The task is to locate the share of Zn replaced by Mg at which ZnO (wurtzite) reaches a Poisson's ratio of 0.3636, with a tolerance of 0.0020. Calculations were done with PBEsol in VASP 6.6.1. Only the following settings can be checked: 0, 25, 50, 75 and 100 %.

Starting at 0 % yields 0.3746.

The first run used the setting at one end of the range, and its value came out too high. Only settings on one side remain, so 25 % is next. It gives 0.3644.

Since this is within tolerance, the search ends after two runs.